### InAlN2 (P3m1): finding the right biaxial strain in the (0001) plane for a target mean nearest-neighbour distance

What biaxial strain in the (0001) plane puts the mean nearest-neighbour distance of InAlN2 (P3m1) at 1.9668 Å? Within 0.0010 Å is good enough. We try settings one by one with AM05 in SIESTA 5.4.2. Runs are possible at -1.6, -0.8, 0, +0.8 and +1.6 %. That's the full list.

We start at 0 %. That gives 1.9609 Å. So far the value is too low. We know that stretching a crystal usually moves its atoms apart. So the next setting is +1.6 %. It gives 1.9722 Å.

A linear estimate from the last two runs says about +0.84 %. Closest available is +0.8 %. It gives 1.9666 Å. That is within the tolerance. We stop here.